The task is to find which of 10 films with (10-10) faces has a surface energy of 2.083 J/m², within 0.100 J/m². We calculate the surface energy for one candidate at a time with PET-MAD-S 1.6 in UPET. Earlier calculations give the mean nearest-neighbour distance for each of the candidates, as listed below.

| candidate | crystal structure | film | mean nearest-neighbour distance (Å) |
|---|---|---|---|
| LaInPt(10-10) | P-62m | 6.7 Å | 2.869 |
| NiS(10-10) | NiAs type | 11.8 Å | 2.320 |
| HgS(10-10) | wurtzite | 7.4 Å | 2.481 |
| Hf2TiN3(10-10) | P-3m1 | 5.5 Å | 2.034 |
| Al3CoNi2(10-10) | P-3m1 | 7.0 Å | 2.371 |
| HfTi2N3(10-10) | P-3m1 | 7.9 Å | 2.034 |
| TiMoN2(10-10) | P-3m1 | 7.4 Å | 2.074 |
| CdTe(10-10) | wurtzite | 15.9 Å | 2.799 |
| CsZrBr3(10-10) | P6_3/mmc | 6.9 Å | 2.957 |
| Mg2ZnO3(10-10) | P-3m1 | 10.4 Å | 1.982 |

We can use a trend from earlier results here. For films with (10-10) faces, those with a larger mean nearest-neighbour distance mostly have a lower surface energy.

First we calculate LaInPt(10-10) and get 1.183 J/m². Too low. We pick CdTe(10-10), whose mean nearest-neighbour distance is smaller at 2.799 Å, and obtain 0.242 J/m². The result for CdTe(10-10) breaks the rule of thumb, a reminder that the mean nearest-neighbour distance is not the only factor. The search continues. We are below the target. The next crystal, NiS(10-10), has a smaller mean nearest-neighbour distance (2.320 Å) and gives 0.439 J/m². To bring the result up, we choose Mg2ZnO3(10-10), whose mean nearest-neighbour distance of 1.982 Å is smaller. Its result is 2.853 J/m². Drawing a straight line through the last two points, we expect the target near a mean nearest-neighbour distance of 2.090 Å. We pick TiMoN2(10-10) (2.074 Å), the nearest remaining, and get 2.134 J/m². With this result, the crystal we were after has been found.